## Choosing among crystals that contain tellurium by their densities

The task is to find, among 10 crystals that contain tellurium, one whose density is 6.49 g/cm³ to within 0.09 g/cm³. Each candidate is calculated separately with PBEsol in VASP 6.6.1. The mean atomic mass of every candidate is already known and is listed below.

```json
[
  {"candidate": "RuTe", "structure": "zinc blende", "mean atomic mass (u)": 114.33},
  {"candidate": "LaTe", "structure": "rock salt", "mean atomic mass (u)": 133.25},
  {"candidate": "Ti2TeSe", "structure": "P-3m1", "mean atomic mass (u)": 75.58},
  {"candidate": "Zn7CdTe8", "structure": "F-43m", "mean atomic mass (u)": 99.43},
  {"candidate": "SnTe", "structure": "R3m", "mean atomic mass (u)": 123.16},
  {"candidate": "BaBe2Te3", "structure": "Cmmm", "mean atomic mass (u)": 89.69},
  {"candidate": "Ge3Sn5Te8", "structure": "R-3m", "mean atomic mass (u)": 114.51},
  {"candidate": "BeTeSe4", "structure": "I-4", "mean atomic mass (u)": 75.42},
  {"candidate": "Y3Te2Se", "structure": "P-3m1", "mean atomic mass (u)": 100.15},
  {"candidate": "PtTeSe3", "structure": "cubic perovskite", "mean atomic mass (u)": 111.92}
]
```

In crystals that contain tellurium, as earlier results show, the density is mostly higher where the mean atomic mass is higher. This points to which candidate to take.

The first candidate is LaTe, with a density of 6.79 g/cm³. Since the value is too high, we choose SnTe, whose mean atomic mass is lower, at 123.16 u. Its result is 6.55 g/cm³. No further crystals need to be checked, since this one is within the tolerance of the target.